**Tuning the volume per atom of Mg2TiGeO6 (R3) by pressure**

The aim was to find the pressure at which the volume per atom of Mg2TiGeO6 (R3) reached 9.88 Å³, within 0.05 Å³. This was done with PBEsol calculations in VASP. Runs were possible at 0, 5, 10, 15 and 20 GPa and at no intermediate or further settings.

The first value obtained, at 0 GPa, was 10.00 Å³. The value so far was too high. Since pressure lowers the volume per atom, the next run used 5 GPa, which gave 9.73 Å³. For 0 GPa and 5 GPa, two neighbouring settings, the results enclosed the target of 9.88 Å³ without either coming within the tolerance. I therefore recorded 0 GPa as the closest, with 10.00 Å³. Along a straight line between the two results, the target was reached at about 2.2 GPa.